Minimum direct gap among crystals that contain tin

Among 12 crystals that contain tin, one is sought whose minimum direct gap equals 6.25 eV to within 0.10 eV. Candidates are calculated in turn with PBEsol0, using VASP 6.6.1. All structures used here were first relaxed with r2SCAN. The mean atomic mass is already known for each candidate and is listed below:

| candidate | structure | mean atomic mass (u) |
|---|---|---|
| TiSn3S8 | R-3m | 55 |
| TiGeSn2Se4S4 | C2 | 67 |
| SnSiO4 | P312 | 35 |
| Na4SnO3 | Cc | 32 |
| CdCu2SnSe4 | I-42m | 84 |
| ZrGeSn2Se4S4 | C2 | 70 |
| SnPb2Te2Se | Imm2 | 145 |
| Si3SnO8 | Cmmm | 28 |
| BaSn2PbO6 | Amm2 | 68 |
| SiGeSn2Se4S4 | C2 | 65 |
| Tl2SnCl6 | Fm-3m | 82 |
| Sc2Cd3SnO8 | Cm | 48 |

Among crystals that contain tin, a higher mean atomic mass has generally gone together with a smaller minimum direct gap in earlier results, and the search makes use of this.

The first calculation concerns SiGeSn2Se4S4, and the result is 3.49 eV.

This is too low, so a crystal with a lower mean atomic mass is taken next: Si3SnO8, whose mean atomic mass is 28 u. It gives 6.22 eV.

This crystal therefore meets the requirement, and the search ends.